At which share of Ga replaced by In does the volume per atom of GaAs (zinc blende) come to 23.7 Å³, within 0.3 Å³? Calculations with CHGNet 0.3.0 in the chgnet package are used to answer this. Calculations are available only at the following settings: 0, 25, 50, 75 and 100 %.

Run 1 is made at 50 % and gives 26.7 Å³. Too high so far. The direction cannot be inferred from a single run, so the next run is at 75 %, with a result of 28.1 Å³. The last change moved away from the target. The next run is therefore made at 25 %, in the opposite direction, and gives 25.4 Å³. The last step went in the right direction but not far enough. The next run, further on at 0 %, gives 23.8 Å³. The result agrees with the target of 23.7 Å³ within the tolerance, so no further runs were made.

Table of all runs, listed in the order in which they were carried out:

| share replaced (%) | volume per atom (Å³) |
|---|---|
| 50 | 26.7 |
| 75 | 28.1 |
| 25 | 25.4 |
| 0 | 23.8 |